Which of 11 crystals of space group P2_1/m has a volume per atom of 13.3 Å³, within 0.6 Å³? To find out, I calculated the volume per atom with PBEsol in VASP 6.6.1 for one candidate after another.

I already had the mean atomic mass of each candidate. The list follows.

```
candidate  mean atomic mass (u)
TiS3                      36.01
Ga                        69.72
TiNi                      53.28
Ge                        72.63
NaScSe2                   56.47
MoTe2                    117.05
ZrSe3                     82.03
TiO2                      26.62
LaTlTe2                  149.62
WS2                       82.65
Sb                       121.76
```

In my earlier results for crystals of space group P2_1/m, those with a higher mean atomic mass mostly also have a larger volume per atom. I used this to guide the choice, but only within crystals of space group P2_1/m.

For the first candidate, MoTe2, I obtained 24.7 Å³.

To bring the value down, I turned to a crystal with a lower mean atomic mass. That was TiNi, at 53.28 u, which gave 13.2 Å³.

This crystal is the one I was looking for, so the search ends here.